## Adjusting biaxial strain in the (001) plane to reach a target density for MnRuO4 (Pmmm)

Search over biaxial strain in the (001) plane for MnRuO4 (Pmmm): the density should come to 6.431 g/cm³ within 0.010 g/cm³. Calculations: PBEsol, VASP. Only the settings -3, -2, -1 and 0 % are open for runs.

Run 1 at 0 % yields 6.245 g/cm³.
The last result is too low, and stretching a crystal usually lowers its density. The next run therefore uses -1 % and gives 6.340 g/cm³.
Drawing a straight line through the last two results gives about -2.0 %. -2 % is the nearest setting and yields 6.428 g/cm³.
That lies close enough to the target of 6.431 g/cm³, and the search stops here after three runs.